The aim of this series is to determine at which biaxial strain in the (11-20) plane the density of Li3P (P6_3/mmc) reaches 1.49 g/cm³, within 0.01 g/cm³. Calculations with PET-MAD-S 1.6+D3(BJ) in UPET are used to answer this. It should be noted that results can be obtained only at -1, 0, +1 and +2 %.

The initial run was made at 0 % and produced 1.52 g/cm³.

Because stretching a crystal usually lowers its density, a value that is too high indicates which side of the range to pursue. The run at +1 % was chosen on that basis and yields 1.49 g/cm³.

This lies within the tolerance of the target, and the search is concluded after two runs.